# A search of crystals of space group Cmcm for a specified heat capacity at 300 K

From 11 crystals of space group Cmcm, a crystal is to be identified whose heat capacity at 300 K is 24.96 J/(K·mol of atoms), within 0.30 J/(K·mol of atoms). The heat capacity at 300 K is obtained one candidate at a time from PBEsol calculations in VASP 6.6.1.

The candidates are listed below together with their known mean atomic mass.

```
candidate  mean atomic mass (u)
VAlO4                     23.65
NiB                       34.75
BaPb                     172.26
VInO4                     38.29
ZrSi2                     49.13
TiSi2                     34.68
LaPt                     167.00
VGaO4                     30.78
Si                        28.09
NbSi                      60.50
CdSO4                     34.74
```

The choice is guided by earlier results for crystals of space group Cmcm: where the mean atomic mass is higher, the heat capacity at 300 K is mostly higher as well.

For Si, the first candidate, the calculation gives 20.11 J/(K·mol of atoms). As the value falls short of the target, the next candidate should have a higher mean atomic mass. This is NbSi, at 60.50 u, which gives 22.15 J/(K·mol of atoms). The result lies below the target. The next choice is therefore LaPt, whose mean atomic mass of 167.00 u is higher. Its result is 25.48 J/(K·mol of atoms). The search therefore ends without a match. On the evidence of the results so far and the rule that guided the search, the wanted crystal should have a mean atomic mass between 60.50 u and 167.00 u, yet none of the untried candidates falls within that interval. The closest value obtained was that of LaPt, at 25.48 J/(K·mol of atoms).